We seek the pressure at which ZnCd2S3 (Imm2) attains a minimum direct gap of 1.45 eV, within 0.01 eV, using PBE calculations in the unnamed code. Calculations are, however, available only at 0, 1.5, 3 and 6 GPa, so the answer must be drawn from these settings alone.

At 0 GPa, the calculation yields 1.24 eV. At the extreme setting tried first, the value came out too low. This leaves only the settings on one side of it, and of these 1.5 GPa is the next to be tried, yielding 1.30 eV. On a linear estimate, the target should be met at approximately 5.2 GPa. The closest setting on offer is 6 GPa, and there the result is 1.45 eV. The target of 1.45 eV is thereby met to within the tolerance, and the search stops here.